## Number of layers as a route to a target band gap in BN (Fmm2)

The aim is to find the number of layers at which BN (Fmm2) has a band gap of 4.69 eV, within 0.05 eV. Each run is an r2SCAN calculation in VASP. The structures come from an earlier relaxation with rev-vdW-DF2. A run can be set up at 1, 2, 3 and 4 layers, but not at any other setting.

The search starts at 4 layers. The result is 4.22 eV.
The first run used a setting at one end of the range, and its result was too low. Only settings on one side of it remain. The next run uses 2 layers and gives 4.68 eV.
This result is close enough to the target, so no further run is needed.